The question is at which biaxial strain in the (10-10) plane the volume per atom of CdZnS2 (P3m1) reaches 22.568 Å³, within 0.030 Å³. We answer it with PBEsol calculations in VASP 6.6.1. No settings other than 0, +1, +2 and +3 % can be used for a run.

We start at 0 % and obtain 21.923 Å³.
Known from physics: stretching a crystal usually gives it more volume. With the current value too low, the search moves to +1 % and obtains 22.141 Å³.
From a linear estimate through the two most recent runs, the target should lie at about +3.0 %. The next run is at +3 %, the nearest available setting, and gives 22.580 Å³.
That is close enough to the target, and no further run is needed.